This search targets an ionisation energy of 5.717 eV, within 0.020 eV, among 8 films with (11-20) faces. Each candidate is calculated separately with PBE in VASP. Earlier calculations give the band gap of each candidate:

\begin{tabular}{lrrr}
\hline
candidate & crystal structure & film & band gap (eV) \\
\hline
AlBiO3(11-20) & R3c & 10.8 Å & 2.402 \\
LaTiTaO6(11-20) & P312 & 7.9 Å & 2.712 \\
Al3Ga2As5(11-20) & R3m & 8.1 Å & 1.104 \\
Al3Ga2As2P3(11-20) & R3m & 4.0 Å & 1.967 \\
ZnCdTe2(11-20) & R3m & 6.8 Å & 1.563 \\
AlInSbP(11-20) & P3m1 & 6.5 Å & 0.811 \\
GaP(11-20) & wurtzite & 7.8 Å & 1.745 \\
Cu3AuSO(11-20) & R3m & 6.6 Å & 1.008 \\
\hline
\end{tabular}

Guided by earlier results for films with (11-20) faces, in which the ionisation energy is mostly higher where the band gap is larger, the search proceeds accordingly.

The first candidate is GaP(11-20), with an ionisation energy of 5.547 eV.

This is too low, so a crystal with a larger band gap follows: Al3Ga2As2P3(11-20), with 1.967 eV. It gives 5.674 eV.

Too low: the next candidate needs a larger band gap. AlBiO3(11-20), at 2.402 eV, yields 5.729 eV.

The search concludes with this crystal, which matches the target.